Which of 11 crystals of four elements had a density of 6.5 g/cm³, within 0.1 g/cm³? We calculated one candidate after another with CHGNet 0.3.0 in the chgnet package.

For guidance, the mean atomic mass was already available for every candidate, as listed.

\begin{tabular}{lrr}
\hline
candidate & structure & mean atomic mass (u) \\
\hline
MgZn2CdO4 & Amm2 & 41.43 \\
LaYIn2O6 & P3m1 & 55.35 \\
AlBBi2O6 & P4/mmm & 55.17 \\
LiMgVO4 & Cmcm & 20.88 \\
SrVInO4 & I4mm & 45.34 \\
Ba2ZrTaO6 & P4/mmm & 64.28 \\
GaBPN & P3m1 & 31.38 \\
NbCrS2O10 & P4 & 26.36 \\
LiLaSO & P4/nmm & 48.48 \\
Ti2FeNiO6 & R3 & 30.63 \\
Al2GaInO6 & P-3m1 & 33.45 \\
\hline
\end{tabular}

We relied on a trend seen earlier for crystals of four elements, where those with a higher mean atomic mass mostly also had a higher density.

For the first candidate, Al2GaInO6, the density came out as 5.3 g/cm³. The result was below the target, so MgZn2CdO4 came next, at a higher mean atomic mass of 41.43 u. It gave 4.9 g/cm³. MgZn2CdO4 did not follow the rule of thumb, and its result moved away from the target. The mean atomic mass was clearly not all that mattered, and we kept going. To bring the value up, we picked LaYIn2O6, with a higher mean atomic mass of 55.35 u, and obtained 6.5 g/cm³. That matched the target of 6.5 g/cm³, so the search stopped after three runs.